## Pressure needed for a chosen mean nearest-neighbour distance in SiGe2Sn (Pmm2)

We look for the pressure at which SiGe2Sn (Pmm2) has a mean nearest-neighbour distance of 2.495 Å. A deviation of up to 0.002 Å is accepted. Each run is a GFN1-xTB calculation with tblite 0.8.0. Runs are only possible at 0, 1, 2, 3 and 4 GPa.

The search begins at 0 GPa, with a result of 2.507 Å. So far the result is too high. From physics, pressure usually brings the atoms closer together. The next setting is chosen on the side this points to. 1 GPa gives 2.495 Å. This value is close enough to the target of 2.495 Å. The search took two runs.